The aim was to find the biaxial strain in the (111) plane at which Ni (fcc) has a mean nearest-neighbour distance of 2.4648 Å, to within 0.0020 Å, using MACE-MPA-0 calculations in MACE 0.3.16. Calculations are available only at -1.5, -1, -0.5 and 0 %, so the answer is limited to these settings.

A first calculation at 0 % yields 2.4900 Å.

The value so far is too high, and since stretching a crystal usually moves its atoms apart, the next run moved to -1 %, which gave 2.4651 Å. That is close enough to the target, 2.4648 Å, and the search stops here after two runs.